### Searching crystals that contain gallium for a given effective electron mass

Among 11 crystals that contain gallium we look for a crystal whose effective electron mass is 0.34 mₑ to within 0.01 mₑ. Each candidate is calculated separately with r2SCAN+D3(BJ), using GPAW 26.7.0. The table below gives the band gap of every candidate, taken from earlier calculations.

| candidate | structure | band gap (eV) |
|---|---|---|
| Ga3InTe4 | P3m1 | 0.69 |
| GaSeBr7 | Pc | 2.41 |
| Ga2In6Te3Se5 | Pm | 0.59 |
| GaSe | C2/m | 1.07 |
| Ga2SeS | P6_3mc | 1.67 |
| Ga4TeSe2S | P3m1 | 0.88 |
| Ga4Se3S | Cm | 1.57 |
| AlGa2N3 | P3m1 | 2.86 |
| Li4AlGa3C4 | P-43m | 1.45 |
| Li4Al3GaC4 | P-43m | 1.39 |
| AlGaSbP | Pmm2 | 0.63 |

The choice is guided by a trend seen in earlier results for crystals that contain gallium: where the band gap is larger, the effective electron mass is mostly larger. First, Ga3InTe4 is calculated, with an effective electron mass of 0.32 mₑ. The value is too low. Moving to a larger band gap, we calculate Ga4TeSe2S, whose band gap is 0.88 eV, and obtain 0.18 mₑ. Against the rule of thumb, Ga4TeSe2S lies further from the target than the previous candidate. Factors other than the band gap also play a part. The search continues. A candidate with a larger band gap should bring the value up. The next one is Li4Al3GaC4, whose band gap is 1.39 eV, and it gives 0.32 mₑ. Joining the last two results by a straight line gives a band gap of about 1.46 eV for the target. Among those left, Li4AlGa3C4 is closest, at 1.45 eV, and it gives 0.34 mₑ. Its result lies within the tolerance, so this is the crystal that was looked for.